At which thickness of a film with (10-10) faces does the mean nearest-neighbour distance of NiAgSn2 (P-3m1) come to 2.589 Å, within 0.001 Å? Calculations with PET-OMAD-S in UPET 0.3.1 answer this. Runs are possible at 3.6, 7.2, 10.8 and 14.3 Å and at no other setting.

The first run, at 3.6 Å, gives 2.561 Å.

The starting setting sat at the edge of what is available, and the value it produced is too low. That leaves only settings on one side. Running 7.2 Å next gives 2.567 Å.

The last step went the right way but not far enough, so the next run is at 10.8 Å, further on. It gives 2.582 Å.

The result moved toward the target but did not reach it. Continuing in the same direction, the run at 14.3 Å gives 2.589 Å.

With this result inside the tolerance, the search for 2.589 Å is complete after four runs.

The following table gives each run in turn, in the same order as the calculations were done.

| thickness (Å) | mean nearest-neighbour distance (Å) |
|---|---|
| 3.6 | 2.561 |
| 7.2 | 2.567 |
| 10.8 | 2.582 |
| 14.3 | 2.589 |